The share of P replaced by As at which the lattice parameter c of Au2P3 (C2/m) reaches 4.727 Å, within 0.010 Å, is sought by calculations with r2SCAN in VASP. Only the settings 0, 16.7, 66.7, 83.3 and 100 % are available for runs.

The search is started at 83.3 %, where 4.985 Å is obtained. A second run at 16.7 % is needed, because the first value is too high and one run gives no direction. It yields 4.809 Å. As the last step fell short, the search continues in the same direction at 0 %, where 4.729 Å is found. The tolerance is met, and the search is concluded after three runs.